The question is which shear strain ε_xy brings the energy above the undeformed crystal of Cu (fcc) to 5.5 meV/atom, within 0.3 meV/atom. Calculations with r2SCAN in the unnamed plane-wave code answer it. The available settings are +0.29, +0.57, +0.86, +1.14, +1.43, +1.71 and +2 %. No others can be run.

At +0.57 %, the first result is 0.4 meV/atom. The value so far is too low. It is known that the energy rises as the crystal is deformed further. This points to +1.14 %. The run there gave 1.7 meV/atom.

The result moved toward the target but did not reach it. A further step, to +1.71 %, gives 3.9 meV/atom. The value improved but still misses the target. The search moves on to +2 % and gets 5.3 meV/atom. The result lies within the tolerance. No further runs are needed.

For reference, each run from the steps above is listed here in sequence.

<table>
<tr><th>strain (%)</th><th>energy above the undeformed crystal (meV/atom)</th></tr>
<tr><td>0.57</td><td>0.4</td></tr>
<tr><td>1.14</td><td>1.7</td></tr>
<tr><td>1.71</td><td>3.9</td></tr>
<tr><td>2</td><td>5.3</td></tr>
</table>